At which pressure does the lattice parameter a of Sr2TaSnO6 (P4/mmm) reach 4.1075 Å, within 0.0020 Å? We answer this with calculations using PBE in VASP 6.6.1. Runs can be done at 0, 1.5, 3 and 4.5 GPa, and at no other setting.

The first setting tried is 0 GPa, which gives 4.1344 Å.

The next run uses 1.5 GPa and gives 4.1209 Å. This choice follows from two facts: the value so far is too high, and pressure usually shortens the lattice parameters.

A linear estimate from the last two runs puts the target near 3.0 GPa. We use the closest available setting, 3 GPa. It gives 4.1080 Å.

The result meets the target of 4.1075 Å within the tolerance. The search stops here.